# Ti2Ta2Co5Ni (P4mm): search over strain along [001] under uniaxial stress for a target volume per atom

Using PBEsol in VASP 6.6.1, I vary the strain along [001] under uniaxial stress until the volume per atom of Ti2Ta2Co5Ni (P4mm) is 12.637 Å³ to within 0.001 Å³. Runs are possible at -2, -1, 0, +1 and +2 % and at no other setting.

The first run, at 0 %, gives 12.665 Å³.

The current value is too high, and stretching a crystal usually gives it more volume. That points me to −1 %, which came out at 12.640 Å³.

Still short of the target after a step the right way. I tried −2 %, further on: 12.637 Å³.

This is within tolerance, so the search ends after three runs.